## Finding the share of S replaced by Se that gives ZnS (zinc blende) a desired density

At which share of S replaced by Se does the density of ZnS (zinc blende) come to 4.686 g/cm³, within 0.060 g/cm³? We settle this by calculations with rSCAN in GPAW 26.7.0. Calculations are available only at the following settings: 0, 25, 50, 75 and 100 %.

The first run, at 75 %, gives 5.067 g/cm³. This is too high, and from one run alone we cannot tell which way to go. A second run at 25 % gives 4.498 g/cm³.

Drawing a straight line through the two most recent results, the target lies at roughly 42 %. At the nearest setting, 50 %, the result is 4.796 g/cm³. The search ends without a match. The target of 4.686 g/cm³ lies between the results for 25 % and 50 %, two neighbouring settings, yet neither is close enough. Of the two, 50 % comes nearest, with 4.796 g/cm³. Interpolating linearly between them places the target at roughly 41 %.